At which pressure does the volume per atom of Pd (fcc) reach 14.162 Å³, within 0.030 Å³? We answer this with EAM calculations in LAMMPS. Only the settings 0, 2, 4, 6 and 8 GPa are available for runs.

The search begins at 6 GPa, with a result of 14.303 Å³.

Pressure lowers the volume per atom. With the value so far too high, the search continues at 8 GPa, which yields 14.180 Å³. That meets the target of 14.162 Å³: at 8 GPa, the result is 14.180 Å³, after two runs.